Among 10 crystals with the spinel structure, we search for one with a band gap of 1.4 eV, within 0.1 eV. Candidates are calculated one at a time with LAK in VASP 6.6.1. The underlying structures come from a prior relaxation with r2SCAN.

Each candidate's mean atomic mass is already available, as listed below.

\begin{tabular}{lr}
\hline
candidate & mean atomic mass (u) \\
\hline
NaV2O4 & 26.98 \\
Cr2CdS4 & 49.23 \\
LiV2O4 & 24.69 \\
NaTi2O4 & 26.10 \\
MnCr2S4 & 41.02 \\
Cr2CoO4 & 32.42 \\
CdRh2O4 & 54.60 \\
ZnCu2O4 & 36.64 \\
CaIn2O4 & 47.67 \\
ZnRh2O4 & 47.89 \\
\hline
\end{tabular}

Earlier results for crystals with the spinel structure show that those with a higher mean atomic mass mostly have a larger band gap, which guides the choice. NaTi2O4 comes first and gives 0.0 eV. The result is too low. Next is MnCr2S4, whose mean atomic mass is higher (41.02 u), giving 1.4 eV. With the target of 1.4 eV met within tolerance, this crystal ends the search. In total, two runs were made.